Which pressure brings the volume per atom of InNi2Sb (P2_1) to its target value

Our aim was to locate the pressure at which InNi2Sb (P2_1) has a volume per atom of 14.81 Å³, allowing a deviation of 0.09 Å³, and we did this through a series of MACE-MPA-0 calculations in MACE. The set of settings we were able to run comprises 0, 4, 8 and 16 GPa and nothing else.

Our starting point was 0 GPa, where the calculation gave 16.67 Å³. Since pressure lowers the volume per atom, and the value found so far was too high, the search shifted to 8 GPa, where the result was 15.60 Å³. A linear estimate from the latest two points places the target at roughly 13.9 GPa, and the run at the nearest setting, 16 GPa, returned 14.87 Å³. That is close enough to the target of 14.81 Å³, and no further runs were needed.